We want the strain along [001] under uniaxial stress at which SiO2 (Pna2_1) has a volume per atom of 15.45 Å³, within 0.02 Å³. The calculations for this are done with PBE in Quantum ESPRESSO 7.5. Only the settings -2.25, -1.5, -0.75 and 0 % can be used for the runs, so we have to pick from this list.

The first run, at -1.5 %, gives 15.25 Å³. The current result is too low. We can use what we know, namely that stretching a crystal usually gives it more volume, to pick 0 % as the next setting. It gives 15.46 Å³. This result is within the tolerance, and we are done after two runs.